One candidate at a time, PBE runs in CP2K look for a crystal among 15 crystals that contain scandium with an effective electron mass of 0.471 mₑ, within 0.060 mₑ. All crystal structures had been relaxed with another method, PBEsol, before these runs. Earlier calculations give the minimum direct gap of each candidate:

\begin{tabular}{lrr}
\hline
candidate & structure & minimum direct gap (eV) \\
\hline
YSc3O6 & R3 & 4.373 \\
Ba2ScTaO6 & Pmm2 & 1.413 \\
ScAuSn2O6 & Pmm2 & 1.094 \\
Sc4ZrHfO10 & Amm2 & 4.614 \\
Sc4ZnCdSe8 & C2 & 1.978 \\
ScAl3Ga2N6 & Cm & 3.166 \\
YScGa2O6 & P2\_1/c & 2.333 \\
Sc2GaN3 & I4/mmm & 0.477 \\
LaScAlBiO6 & I-4 & 2.284 \\
ScTaO4 & I4\_1md & 3.520 \\
LaScAlInO6 & I-4 & 1.976 \\
Sc2AlGaO6 & P-6m2 & 3.427 \\
La3ScO6 & P3m1 & 3.542 \\
Sc2AlGaN4 & P4/mmm & 0.784 \\
ScAlO3 & C2/m & 4.397 \\
\hline
\end{tabular}

Earlier results for crystals that contain scandium show that a larger minimum direct gap mostly goes with a larger effective electron mass, which guides the choice. The first candidate, Sc4ZrHfO10, gives 2.157 mₑ. The result is too high. Next comes Sc2AlGaN4, whose minimum direct gap is smaller (0.784 eV). It gives 0.296 mₑ. Linear estimate: a minimum direct gap of about 1.144 eV. Nearest remaining candidate ScAuSn2O6 (1.094 eV), result 0.260 mₑ. Moving away from the target, ScAuSn2O6 shows that minimum direct gap is not the only factor. The search goes on. To go up, the next choice is Ba2ScTaO6, whose minimum direct gap of 1.413 eV is larger. It gives 0.494 mₑ. This is the crystal that was wanted, and the search ends.